# Searching crystals that contain calcium for a chosen longitudinal speed of sound

The task is to find which of 14 crystals that contain calcium comes to a longitudinal speed of sound of 4.4 km/s, allowing 0.1 km/s. The candidates are calculated with MACE-MPA-0 in MACE, one at a time.

Before the search starts, the mean atomic mass of each candidate is known. The values are given below.

| candidate | structure | mean atomic mass (u) |
|---|---|---|
| CaZnPt3O8 | R3m | 63 |
| CaMn4ZnSe8 | F-43m | 68 |
| CaZr2PbO6 | Cmmm | 53 |
| CaMg2WO6 | P2_1/c | 37 |
| CaPbO2 | Pmma | 70 |
| Sr2CaTe3 | P-3m1 | 100 |
| BaCaLi2H6 | Fm-3m | 20 |
| Ca2RuH6 | Fm-3m | 21 |
| CaMg5W2O12 | P-1 | 36 |
| CaLiBi | half-Heusler | 85 |
| Ca2LiReO6 | Fm-3m | 37 |
| CaGe2 | CdI2 type | 62 |
| Rb2Ca2SbAs | P4mm | 75 |
| SrCaCu2O4 | P4/mmm | 40 |

Earlier results for crystals that contain calcium show that those with a higher mean atomic mass mostly have a lower value of the longitudinal speed of sound. This was used to guide the choice of candidates. The first candidate is CaLiBi, and its longitudinal speed of sound comes out as 3.2 km/s. The value is too low. The next choice is therefore CaGe2, which has a lower mean atomic mass of 62 u, and its result is 4.5 km/s. With this value inside the tolerance, this crystal is the one that was looked for.